Using PBEsol in Quantum ESPRESSO, I searched for the pressure that brings the Fermi velocity of Ru (hcp) to 6.74 ×10⁵ m/s, within 0.01 ×10⁵ m/s. The available settings are 0, 2, 4 and 6 GPa. No runs are possible between or beyond these values.

I began with a run at 2 GPa and got 6.66 ×10⁵ m/s. The value is too low, and one run alone does not show the direction. A second run at 4 GPa gave 6.70 ×10⁵ m/s. Following a straight line through the last two runs leads to about 6.0 GPa. The nearest available setting, 6 GPa, gave 6.74 ×10⁵ m/s. Since this lies within the tolerance, no further runs were needed. The search took three runs in total.